Picking a crystal with a given longitudinal speed of sound from crystals that contain germanium

This search goes through 9 crystals that contain germanium to find one with a longitudinal speed of sound of 6.63 km/s, within 0.09 km/s. The longitudinal speed of sound is calculated for one candidate at a time, using r2SCAN in the unnamed code.

The mean atomic mass is already known for every candidate, as listed below.

| candidate | structure | mean atomic mass (u) |
|---|---|---|
| VMoSiGe3 | Cm | 65.5 |
| Si9GeSn2 | P31m | 46.9 |
| ZnGeP2 | P-4m2 | 50.0 |
| Si9Ge2Sn | P31m | 43.1 |
| NiGe2 | fluorite | 68.0 |
| Si5Ge3 | P-43m | 44.8 |
| GeSn | P2_1 | 95.7 |
| Si4GeSn3 | P-43m | 67.6 |
| Si9Ge2Sn | Fmm2 | 43.1 |

The choice is guided by a trend seen in earlier results for crystals that contain germanium: the ones with a higher mean atomic mass mostly have a lower longitudinal speed of sound.

We start with GeSn, which gives 3.93 km/s.

That is too low, so we pick a crystal with a lower mean atomic mass next: ZnGeP2, whose mean atomic mass is 50.0 u. It gives 6.15 km/s.

The result is below the target, so we move to a lower mean atomic mass and try Si9Ge2Sn (Fmm2), at 43.1 u. It gives 6.68 km/s.

So this crystal matches within the tolerance, and the search stops here.